Here the pressure is varied until the Fermi velocity of CdCuS2 (P-4m2) comes to 3.274 ×10⁵ m/s, allowing 0.020 ×10⁵ m/s either way. Each run is a PBE calculation in Quantum ESPRESSO. Only the following settings can be run: 0, 2, 4 and 6 GPa.

A first run at 2 GPa comes out at 3.042 ×10⁵ m/s. The result falls short of the target, but one point gives no direction. A run at 6 GPa gives 3.283 ×10⁵ m/s. So 6 GPa does the job, giving 3.283 ×10⁵ m/s. That took two runs altogether. Between the runs, an interpolation gives about 5.85 GPa as the setting for exactly 3.274 ×10⁵ m/s.